A sequence of runs with PBEsol in VASP is carried out to identify the biaxial strain in the (111) plane at which the minimum direct gap of BP (zinc blende) equals 2.7 eV within 0.1 eV. The settings considered here are restricted to -3.6, -2.4, -1.2 and 0 %.

At 0 %, a value of 3.4 eV is obtained. The first calculation used the setting at one end of the range and gave a value above the target. The search was accordingly restricted to the remaining side, where −2.4 % yielded 3.0 eV. A linear estimate from the last two runs places the target near −4.2 %. The closest setting available is −3.6 %, and it yields 2.7 eV. With this value, the target of 2.7 eV is met within the tolerance, so the search was ended after three runs.